It is to be determined at which pressure the density of CuPt (R-3m) reaches 16.79 g/cm³, within 0.04 g/cm³. This is answered by calculations with PBEsol in VASP. Runs are restricted to the settings 0, 3, 6, 9 and 12 GPa.

At 6 GPa, a value of 16.43 g/cm³ is obtained in the first run. Because pressure raises the density and the current value is too low, 9 GPa is chosen for the next run. It yields 16.61 g/cm³. The last two runs are joined by a straight line, which meets the target at roughly 12.0 GPa. A run at 12 GPa, the nearest available setting, yields 16.79 g/cm³. The search therefore ends, the target of 16.79 g/cm³ having been reached within the tolerance after three runs.